## Which of the crystals of space group Pm reaches the wanted minimum optical phonon frequency

This search goes through 11 crystals of space group Pm to find a minimum optical phonon frequency of 121.2 cm⁻¹, within 4.0 cm⁻¹. One candidate is calculated at a time, using PET-OMAD-S in UPET 0.3.1.

For each candidate, the bulk modulus is already known from previous calculations. The table lists these values.

| candidate | bulk modulus (GPa) |
|---|---|
| Al4Ga4SbAs7 | 63.05 |
| ZnCd3Se4 | 53.35 |
| ZrTiPd2Si4 | 139.77 |
| Ti3TaSi4 | 156.54 |
| ZrHf3CN3 | 227.01 |
| SiGeSnN4 | 161.59 |
| HfTi2TaSi4 | 157.59 |
| Sc2ZnSnN4 | 137.72 |
| Zn3HgTeSe2S | 56.46 |
| AlIn3As3P | 59.59 |
| TaNbW2S8 | 32.78 |

In crystals of space group Pm, as earlier results show, the minimum optical phonon frequency mostly rises with the bulk modulus: a higher bulk modulus goes with a higher minimum optical phonon frequency. This guides the search.

For a start, Al4Ga4SbAs7 is taken. Its minimum optical phonon frequency is 44.9 cm⁻¹.

The result is below the target. A crystal with a higher bulk modulus is next, HfTi2TaSi4 at 157.59 GPa, and it gives 118.9 cm⁻¹.

That matches the target of 121.2 cm⁻¹, so this is the crystal sought. The search stops here.